Among 10 crystals of space group R3m, we look for one whose bulk modulus is 47.55 GPa, to within 3.00 GPa. Each candidate is calculated separately with PBEsol, using CP2K. Earlier calculations provide the mean nearest-neighbour distance of every candidate, which we collect here.

\begin{tabular}{lr}
\hline
candidate & mean nearest-neighbour distance (Å) \\
\hline
GaTlAsP & 2.45 \\
ScGaAsP & 2.45 \\
GePbTeS & 2.88 \\
GaBAsP & 2.10 \\
RbBrO3 & 1.98 \\
GeSnTeS & 2.84 \\
K4CdAsP & 2.95 \\
GeS & 2.59 \\
Al2CS & 2.04 \\
Al2AsP & 2.41 \\
\hline
\end{tabular}

Earlier results for crystals of space group R3m show that those with a larger mean nearest-neighbour distance mostly have a lower bulk modulus. We use this to guide the choice of candidates.

1. For ScGaAsP, the first crystal we calculate, the bulk modulus is 64.62 GPa.
2. Since the value is too high, the next candidate should have a larger mean nearest-neighbour distance. We take GeS, with 2.59 Å, which gives 50.95 GPa.
3. This is too high, so we turn to a crystal with a larger mean nearest-neighbour distance: GeSnTeS, whose mean nearest-neighbour distance is 2.84 Å. It gives 42.81 GPa.

At this point the search has found no crystal that fits. The wanted mean nearest-neighbour distance should lie between 2.59 Å and 2.84 Å, as the results and the guiding rule indicate, and no candidate left to try lies in that range. Across three runs, the closest value was 50.95 GPa, for GeS.